The aim is to find the pressure at which K2NaBiF6 (P4/mmm) has a minimum direct gap of 4.279 eV within 0.010 eV, using HSE06@PBE calculations in GPAW 26.7.0. All calculations used structures relaxed beforehand with PBEsol. Runs are available only at 0, 1.5, 3 and 6 GPa.

The search starts at 0 GPa, where the value is 4.501 eV. The starting run, at the edge of the range, returned a value above the target. This leaves settings on a single side. The run with 1.5 GPa follows and yields 4.436 eV. A straight line through the last two runs reaches the target at about 5.1 GPa. The nearest available setting, 6 GPa, gives 4.278 eV. The value falls inside the tolerance, and the search ends here.